Using PET-OMat-S in UPET 0.3.1, I look for the biaxial strain in the (0001) plane at which the density of YAlO3 (R-3c) equals 5.369 g/cm³, within 0.020 g/cm³. Runs are available at -1.5, 0, +1.5 and +3 % and at no other setting.

The first calculation is at 0 %. It gives 5.255 g/cm³. With the value too low, I look at what we know: stretching a crystal usually lowers its density. This points me to -1.5 %, and that run gives 5.374 g/cm³. The result lies within the tolerance, so I am done after two runs.